The target is an elastic constant C13 of 77 GPa, within 5 GPa. There are 10 crystals of space group P4/mmm to choose from. Candidates are calculated one by one, using PET-MAD-S 1.6 in UPET 0.3.1.

Each candidate's formation energy comes from an earlier calculation. The table gathers these values.

| candidate | formation energy (eV/atom) |
|---|---|
| TaAlRu2 | -0.74 |
| InH2F | -0.73 |
| CsTlF2 | -2.34 |
| Pt5PbSb | -0.12 |
| TiRu2Mo | -0.32 |
| SrLi4Se2Cl2 | -1.77 |
| Cs2AuAsCl6 | -1.29 |
| LaYP2 | -1.80 |
| LuIn2Si | -0.30 |
| Ba3ZnP2S | -1.47 |

The choice is guided by earlier results. In crystals of space group P4/mmm, the formation energy and the elastic constant C13 mostly rise together. A higher formation energy points to a higher elastic constant C13.

Start with Pt5PbSb. The calculation gives 125 GPa. The result is above the target. A crystal with a lower formation energy is needed. TaAlRu2 has a formation energy of -0.74 eV/atom, and it gives 94 GPa. Use a straight line through the two latest results. It suggests a formation energy of about -1.08 eV/atom. The nearest candidate left is Cs2AuAsCl6, at -1.29 eV/atom. It gives 13 GPa. In all, three runs were made. None of them gave the wanted crystal. By the rule that guided the search, its formation energy should be between -1.29 eV/atom and -0.74 eV/atom. No untried candidate has a formation energy in that range. The closest value, 94 GPa, was found for TaAlRu2.